We look for a crystal among 13 crystals of three elements with a formation energy of -0.998 eV/atom, to within 0.100 eV/atom. Each candidate is calculated separately, using PBE in SIESTA. The table below lists the mean nearest-neighbour distance of every candidate, as known from earlier calculations.

```
candidate  structure  mean nearest-neighbour distance (Å)
ScBiN2          C2/m                                 2.30
W4Si5Ge3          Cm                                 2.63
Ti2Zn3Rh3       Fmmm                                 2.63
Zn4Ni3Ag        Cmmm                                 2.56
W3MoN4          P3m1                                 2.00
V3Al2Mo3        Pmm2                                 2.62
Co2NiCu       I4/mmm                                 2.46
Zr2CO           R-3m                                 2.31
ZrHf2C3       P2_1/m                                 2.33
TaV3O8          Cmmm                                 1.96
LiNbO3          Cmcm                                 1.92
Cd2TeSe          R3m                                 2.74
Al2NiCu5        R-3m                                 2.49
```

The search is guided by a trend seen in earlier results for crystals of three elements. Those with a larger mean nearest-neighbour distance mostly also have a higher formation energy.

First up is V3Al2Mo3, with a result of -0.123 eV/atom. Since the value is too high, we pick ZrHf2C3, whose mean nearest-neighbour distance is smaller at 2.33 Å. The calculation gives -1.006 eV/atom. ZrHf2C3 meets the target with -1.006 eV/atom, after two runs.